Candidate search by minimum direct gap across crystals that contain sodium

Question: which of 11 crystals that contain sodium has a minimum direct gap of 2.48 eV, within 0.08 eV? The minimum direct gap is calculated for one candidate at a time with r2SCAN+D3(BJ) in VASP 6.6.1. The crystal structures had been relaxed with r2SCAN before these calculations. Already available for all candidates is the mean atomic mass, shown below.

| candidate | structure | mean atomic mass (u) |
|---|---|---|
| NaBiS2 | Fdd2 | 74 |
| Na2La2Si3O10 | I4/mmm | 33 |
| Na4SnO3 | Cc | 32 |
| K5NaS3 | P-62m | 35 |
| Na3BiO4 | P2/c | 43 |
| Na4PbO3 | Cc | 43 |
| NaAsNF | R3m | 33 |
| NaHO | P2_1/m | 13 |
| NaAsIN | R3m | 60 |
| NaAsBrN | R3m | 48 |
| Na4GeO3 | Cc | 27 |

Within crystals that contain sodium, the mean atomic mass and the minimum direct gap have tended to move in opposite directions: those with a higher mean atomic mass mostly have a smaller minimum direct gap. This informs the choice.

First up is NaAsIN, at 1.15 eV.

Too low. Moving to a lower mean atomic mass, the next candidate is K5NaS3 (35 u), which gives 1.89 eV.

On a linear estimate, the target corresponds to a mean atomic mass of about 15 u. Running NaHO, the closest remaining candidate at 13 u, gives 3.67 eV.

From the last two results, a linear estimate calls for a mean atomic mass of roughly 28 u. Next is Na4GeO3, with 27 u, returning 2.44 eV.

The crystal meets the requirement, so no further candidates are checked. Total: four runs.